Which of 10 crystals that contain nitrogen has a maximum zone-centre phonon frequency without LO shift of 296 cm⁻¹, within 20 cm⁻¹? We calculate the maximum zone-centre phonon frequency without LO shift one candidate at a time with WC in SIESTA 5.4.2.

The following table collects the mean nearest-neighbour distance of the candidates from earlier calculations.

| candidate | mean nearest-neighbour distance (Å) |
|---|---|
| YScN2 (P4/mmm) | 2.343 |
| Si3N4 (P6_3/m) | 1.741 |
| ZrN (rock salt) | 2.285 |
| InCuNF (P3m1) | 2.033 |
| MgSnN2 (P3m1) | 2.066 |
| TiN (rock salt) | 2.110 |
| LaSc3N (Pm-3m) | 2.498 |
| AlCuNF (P3m1) | 1.858 |
| CaCN2 (R-3m) | 1.552 |
| Zr2N2O (I4/mmm) | 2.039 |

For crystals that contain nitrogen, earlier results show that the maximum zone-centre phonon frequency without LO shift mostly falls as the mean nearest-neighbour distance rises, with a larger mean nearest-neighbour distance giving a lower maximum zone-centre phonon frequency without LO shift. This steers the search.

The search begins with AlCuNF. Its maximum zone-centre phonon frequency without LO shift is 783 cm⁻¹.

The last value lies above the target, so the next candidate needs a larger mean nearest-neighbour distance. We choose TiN (2.110 Å), which gives 531 cm⁻¹.

By linear estimate from the last two results, the target lies near a mean nearest-neighbour distance of 2.345 Å. The closest remaining candidate, YScN2 at 2.343 Å, gives 528 cm⁻¹.

The result is too high, so we move to a crystal with a larger mean nearest-neighbour distance: LaSc3N, with 2.498 Å. It gives 297 cm⁻¹.

With this result the crystal matches 296 cm⁻¹, and the search stops after four runs.